### A search among crystals that contain tin for a crystal with a given minimum direct gap

This search looks among 8 crystals that contain tin for one whose minimum direct gap is 1.67 eV within 0.04 eV, calculating candidates one by one with HSE06+D3(BJ) in VASP 6.6.1. Before these calculations, the structures had been relaxed with PBE+D3(BJ). The following table collects the mean atomic mass, which is known in advance for all candidates.

\begin{tabular}{lr}
\hline
candidate & mean atomic mass (u) \\
\hline
Sn3Se2S4 (Cm) & 71.4 \\
SnS2 (CdI2 type) & 60.9 \\
SnS2 (I-42d) & 60.9 \\
SnS2 (P6\_3mc) & 60.9 \\
SnSeS (P2\_1/m) & 76.6 \\
SnSe2 (CdI2 type) & 92.2 \\
MgSnO2 (P4mm) & 43.8 \\
CdSn5O6 (Cm) & 66.8 \\
\hline
\end{tabular}

The choice of candidates was guided by earlier results for crystals that contain tin, in which a higher mean atomic mass mostly came with a smaller minimum direct gap.

1. The search starts with SnS2 (CdI2 type), for which the minimum direct gap is 2.67 eV.
2. This is too high, so a crystal with a higher mean atomic mass comes next: SnSe2, whose mean atomic mass is 92.2 u. It gives 1.57 eV.
3. To raise the result, we choose a crystal with a lower mean atomic mass, SnSeS at 76.6 u, which gives 1.57 eV.
4. Since the result lies below the target, we turn to a crystal with a lower mean atomic mass, namely Sn3Se2S4 (71.4 u), which yields 1.65 eV.

That places it within the tolerance, and the search concludes after four runs.